**Screening crystals that contain bromine for a target minimum direct gap**

Among 8 crystals that contain bromine, one with a minimum direct gap of 0.320 eV, within 0.070 eV, was sought. Candidates were calculated one after another with WC, using Quantum ESPRESSO 7.5. Structural relaxation had been done beforehand with PBE.

The following table gives the known mean atomic mass of each candidate.

```
candidate    structure  mean atomic mass (u)
Cs3BiSbBr9        P3m1                103.47
Cd3Br2Cl2F2       Fmmm                 67.33
CsLiBrCl           R3m                 63.80
Cs2GePbBr6      P4/mmm                102.51
Cs2Sn2I3Br3       Pmmm                112.37
Cs3Sb2Br9        P-3m1                 97.24
Cs2Au2Br5Cl       Fmm2                109.47
K2Au2I3Br3        Fmm2                109.25
```

For crystals that contain bromine, earlier results indicated that the minimum direct gap was mostly smaller where the mean atomic mass was higher. This rule guided the search. For the first candidate, Cs3Sb2Br9, the result was 1.963 eV. The result was too high, so a crystal with a higher mean atomic mass was taken next: Cs2Sn2I3Br3, whose mean atomic mass is 112.37 u. It gave 0.318 eV. This was the crystal sought, and the search ended after two runs.